Screening crystals of three elements for a target effective electron mass

Which of 16 crystals of three elements has an effective electron mass of 0.32 mₑ, within 0.02 mₑ? The effective electron mass is calculated for one candidate at a time, with r2SCAN+rVV10 in VASP. The structures used here were relaxed with PBE+D3(BJ) before these calculations were made.

Earlier calculations report the minimum direct gap for all candidates. The values are collected in the following table.

| candidate | structure | minimum direct gap (eV) |
|---|---|---|
| MoSeS | P6_3mc | 1.7 |
| YSb3Te6 | R3m | 0.4 |
| Mo2TeS3 | Imm2 | 0.7 |
| ZnSnO2 | P4mm | 2.0 |
| WMoS4 | R3m | 1.7 |
| In2SeS | P-6m2 | 0.9 |
| Ga2TeSe | P-6m2 | 0.5 |
| AlB7P8 | Imm2 | 0.9 |
| HfSnS4 | P-3m1 | 1.9 |
| BiSbI6 | R3 | 2.4 |
| Cd2PI | R3m | 0.4 |
| Sb2Te2S | R3m | 0.5 |
| ZrPtS4 | C2/m | 0.9 |
| As4Te3S3 | R3m | 0.4 |
| Al2SeS | P-6m2 | 2.7 |
| GaBP2 | R3m | 1.5 |

We choose candidates using a trend in earlier results for crystals of three elements. In these, the effective electron mass is mostly larger when the minimum direct gap is larger. We start with BiSbI6, which gives 0.52 mₑ. Since the value is too high, we move to a smaller minimum direct gap. The candidate is GaBP2 (1.5 eV), which gives 0.31 mₑ. This matches the target of 0.32 mₑ. The search stops with this crystal.